This section describes a search for the pressure that brings the lattice parameter b of FeCoNiPt (Pmmm) to 3.6431 Å, within 0.0020 Å. All runs use PBE in GPAW. Calculations are available only at the following settings: 0, 1.5, 3, 4.5 and 6 GPa.

At 0 GPa, the starting point, the calculation returns 3.6606 Å. The present value is too high. As pressure usually shortens the lattice parameters, the appropriate next setting is 1.5 GPa. The calculation at this setting gives 3.6516 Å. The straight line through the two latest results crosses the target at about 2.9 GPa. Accordingly, the next run is made at 3 GPa, the closest available setting. It gives 3.6431 Å. The deviation from 3.6431 Å is within the tolerance. The search is therefore complete after three runs.

All runs discussed in this section are collected in the following table, ordered as they were made.

```
pressure (GPa)   b (Å)
0               3.6606
1.5             3.6516
3               3.6431
```